**Finding the biaxial strain in the (100) plane that gives a target density for Mn2HgSn (Pmmm)**

The aim is the biaxial strain in the (100) plane at which Mn2HgSn (Pmmm) has a density of 9.287 g/cm³ (tolerance 0.020 g/cm³). Runs were done with MACE-MPA-0 in MACE 0.3.16. Only 0, +1.5, +3 and +4.5 % can be run, and nothing in between.

A first run at +1.5 % yields 9.619 g/cm³.

The last value is too high, and stretching a crystal usually lowers its density. The next setting is therefore +3 %, with a result of 9.461 g/cm³.

A straight-line estimate through the last two runs gives about +4.7 %. Running the nearest setting, +4.5 %, yields 9.286 g/cm³.

That is close enough to 9.287 g/cm³ to be within the tolerance, so no further runs are needed.

The full list of runs, in order of execution:

\begin{tabular}{lr}
\hline
strain (\%) & density (g/cm³) \\
\hline
1.5 & 9.619 \\
3 & 9.461 \\
4.5 & 9.286 \\
\hline
\end{tabular}